We search 12 crystals of space group Cm that contain nitrogen for a mean nearest-neighbour distance of 2.2093 Å, allowing a deviation of 0.0200 Å. The calculations, one candidate at a time, use PET-MAD-S 1.6 in UPET 0.3.1.

To guide the choice, the table below lists the mean atomic mass of each candidate, which is already known.

| candidate | mean atomic mass (u) |
|---|---|
| Sc2GaIn3N6 | 49.0 |
| Nb5VN3 | 61.9 |
| Sc4AlInN6 | 33.8 |
| YGa2N3 | 45.1 |
| Ga2B3Sb2N3 | 45.7 |
| Al2PN | 24.7 |
| WMoP3N | 64.5 |
| CuCNO | 26.4 |
| Ta2Nb2CN3 | 75.2 |
| Ga5AsPN3 | 49.7 |
| Zr3Hf3CN5 | 74.3 |
| TaNb2N3 | 68.1 |

Among crystals of space group Cm that contain nitrogen, earlier results show that the mean nearest-neighbour distance is mostly larger when the mean atomic mass is higher, which gives us a sensible order in which to test the candidates.

Our first choice is Sc4AlInN6. Its mean nearest-neighbour distance is 2.1532 Å. Too low. A crystal with a higher mean atomic mass should bring us closer, so we try YGa2N3 with 45.1 u, which gives 1.9906 Å. Against our expectation, the result for YGa2N3 moved away from the target, a reminder that the mean atomic mass is only a rough guide. The search continues. Because the value is below the target, we look for a higher mean atomic mass and take Nb5VN3 (61.9 u). Its result is 2.0980 Å. The result lies below the target. Following the rule of thumb, we pick a crystal whose mean atomic mass is higher, namely Zr3Hf3CN5 (74.3 u), and obtain 2.2678 Å. From the last two results, a linear estimate gives a mean atomic mass of roughly 70.0 u. Among the candidates left, TaNb2N3 is nearest with 68.1 u. The result is 2.2163 Å. That makes this crystal the one sought, and no further candidates need to be checked.